Which of 10 crystals of two elements has a density of 7.29 g/cm³, within 0.40 g/cm³? The density was calculated for one candidate at a time with PBE in VASP 6.6.1. Each candidate is listed below together with its known mean atomic mass.

| candidate | mean atomic mass (u) |
|---|---|
| IrRu2 (CdI2 type) | 131 |
| CuH5 (F-43m) | 11 |
| Cd2Mo (P6/mmm) | 107 |
| NaH4 (Amm2) | 5 |
| TiSn2 (P6/mmm) | 95 |
| CaRe2 (fluorite) | 137 |
| ZnO (I-43d) | 41 |
| NaSc (Fd-3m) | 34 |
| GaSe4 (Pm-3m) | 77 |
| ZrC7 (P-43m) | 22 |

Among crystals of two elements, a higher mean atomic mass has in earlier results mostly gone together with a higher density, and the search makes use of this.

A first calculation on CuH5 yields 3.97 g/cm³. To raise the result, a candidate with a higher mean atomic mass is needed. NaSc, at 34 u, gives 1.96 g/cm³. Contrary to the rule of thumb, the result for NaSc moved away from the target, so the mean atomic mass is evidently not the only factor. The search continues. The next candidate is TiSn2, selected for its higher mean atomic mass of 95 u, since the previous value was too low. Its result is 7.05 g/cm³. Since the value is within the tolerance, this crystal is identified as the one sought, and no further candidates need to be examined.